**Dependence of the minimum direct gap of Ga2AsP (P-4m2) on biaxial strain in the (100) plane**

This experiment determines, with PW91 in SIESTA 5.4.2, the biaxial strain in the (100) plane at which Ga2AsP (P-4m2) has a minimum direct gap within 0.01 eV of 0.53 eV. The protocol allows calculations at -0.5, 0, +0.5 and +1 % and at no intermediate or further settings.

An initial run at 0 % returns 0.73 eV. With the result above the target and only one point available, a probe at +1 % follows and yields 0.53 eV. With this result inside the tolerance, the search is concluded.